For Nb3W (P4/mmm), we seek the biaxial strain in the (100) plane at which the volume per atom equals 16.82 Å³ within 0.01 Å³, using PBEsol calculations in Quantum ESPRESSO 7.5. For reference, the available settings are -0.8, 0, +0.8 and +1.6 %, and no others.

At 0 %, the first calculation yields 16.90 Å³. The current value is too high. From physics, stretching a crystal usually gives it more volume, so the search steps to −0.8 %. This gives 16.82 Å³. That is close enough to the target of 16.82 Å³, and the search stops here.